For AlAs (wurtzite), the strain along [0001] under uniaxial stress was sought at which the uniaxial stress equals 2.743 GPa, within 0.300 GPa. The answer was obtained from PBEsol calculations in VASP. Only -2, -1, +1 and +2 % are available as settings for these runs.

First, a run at −1 % was made, giving −1.324 GPa. It is known that more stretching needs more tensile stress. With the current value too low, the search was therefore moved to +1 %, where 1.314 GPa was found.

The last two runs, joined by a straight line, reach the target at about +2.1 %. The run at +2 %, the nearest available setting, gave 2.605 GPa. The target of 2.743 GPa is met within the tolerance, so no further runs were needed.

The runs referred to above are summarised in the following table, in the order in which they were performed.

```
strain (%)  uniaxial stress (GPa)
−1                         −1.324
1                           1.314
2                           2.605
```